# Tuning the volume per atom of Ba2ZnSb2 (Ibam) by biaxial strain in the (001) plane

This search finds the biaxial strain in the (001) plane that brings the volume per atom of Ba2ZnSb2 (Ibam) to 34.08 Å³, with a tolerance of 0.05 Å³. All runs were done with PBEsol in VASP. Keep in mind that the calculations are available at -1, -0.5, 0, +0.5 and +1 % and at no other settings.

At +0.5 %, the result is 34.89 Å³. At this point the result is too high. It is known that stretching a crystal usually gives it more volume. Following that, the next run uses 0 %, and the value there is 34.62 Å³. Drawing a straight line through the last two results, the target falls at about -1.00 %. The nearest setting we can use is -1 %. It gives 34.08 Å³. This is acceptably close to the target of 34.08 Å³, so the search is complete.